This search aims to find which of 9 crystals that contain platinum reaches a volume per atom of 13.597 Å³, to within 0.100 Å³. The calculations use PBEsol in VASP 6.6.1, one crystal after another.

The following table gives the known mean atomic mass for every candidate.

| candidate | mean atomic mass (u) |
|---|---|
| Al3CuPtIr (P4mm) | 88.63 |
| Fe2CoPt5 (P4/mmm) | 143.25 |
| CsRbPt3S4 (Fmm2) | 103.54 |
| CoNi2Pt2Si4 (P3m1) | 75.42 |
| PtRuSiGe (Pm) | 99.22 |
| Ta6AlPt (Pm-3) | 163.47 |
| Pt4Si3Ge (Cmc2_1) | 117.15 |
| FeCoPtMo (P4/nmm) | 101.45 |
| InPt3 (Cu3Au type) | 175.01 |

The choice is guided by a trend seen in earlier results for crystals that contain platinum: those with a higher mean atomic mass mostly have a larger volume per atom as well.

The search starts with Fe2CoPt5, which gives 13.795 Å³. That is too high, so the next candidate should have a lower mean atomic mass: Pt4Si3Ge, with 117.15 u. It gives 15.227 Å³. With Pt4Si3Ge, the value went the wrong way, which shows that the mean atomic mass is not the only thing that matters. Even so, the search carries on. Since the value is above the target, the search moves to a crystal with a lower mean atomic mass, namely CsRbPt3S4 (103.54 u), which gives 25.670 Å³. CsRbPt3S4 breaks the rule of thumb by moving away from the target, so more than the mean atomic mass must be at work. The search continues nonetheless. Being too high, the result points towards a lower mean atomic mass, so Al3CuPtIr is tried next. Its mean atomic mass is 88.63 u, and it yields 13.543 Å³. That falls inside the tolerance, so this is the crystal the search set out to find.